I want the pressure at which Zr2Hf2CN3 (P3m1) has a mean nearest-neighbour distance of 2.255 Å, to within 0.001 Å. To find it, I run PBEsol calculations in Quantum ESPRESSO. For the calculations, I am limited to 0, 1.5, 3 and 4.5 GPa.

The first run, at 0 GPa, gives 2.259 Å. 3 GPa is the next setting I try, because the value is too high and pressure usually brings the atoms closer together. It yields 2.251 Å.

A straight line through the last two runs reaches the target at about 1.5 GPa. The nearest available setting is 1.5 GPa, which gives 2.255 Å. This satisfies the tolerance, so no further run is needed.